Searching crystals that contain lead for a given elastic constant C44

This page records a search among 8 crystals that contain lead for an elastic constant C44 of 7 GPa (tolerance 1 GPa). Each candidate was calculated individually with vdW-DF-C09 as implemented in SIESTA.

The following table lists the mean nearest-neighbour distance of each candidate, taken from earlier calculations.

| candidate | mean nearest-neighbour distance (Å) |
|---|---|
| PdPb2 (I4/mmm) | 2.966 |
| CdPbSeS (R3m) | 2.827 |
| Sr2PbO4 (I4/mmm) | 2.204 |
| SnPbO2 (P4/nmm) | 2.293 |
| Ag2PbS2 (P-3m1) | 2.693 |
| BaPbO3 (cubic perovskite) | 2.343 |
| AgPb (CsCl type) | 3.109 |
| HfTiPb2O6 (P4/mmm) | 2.140 |

The selection is guided by earlier results for crystals that contain lead: in these, a larger mean nearest-neighbour distance mostly goes with a lower elastic constant C44. The first candidate is SnPbO2, whose elastic constant C44 comes out as 20 GPa. As the result exceeds the target, the search moves to a larger mean nearest-neighbour distance. The next candidate, BaPbO3 (2.343 Å), yields 54 GPa. Against the rule of thumb, BaPbO3 takes the result further from the target. This indicates that the mean nearest-neighbour distance does not account for everything, and the search is continued. The next candidate is PdPb2, selected for its larger mean nearest-neighbour distance of 2.966 Å, since the previous value was too high. Its result is 7 GPa. For PdPb2, the value of 7 GPa is close enough to 7 GPa, and the search is complete.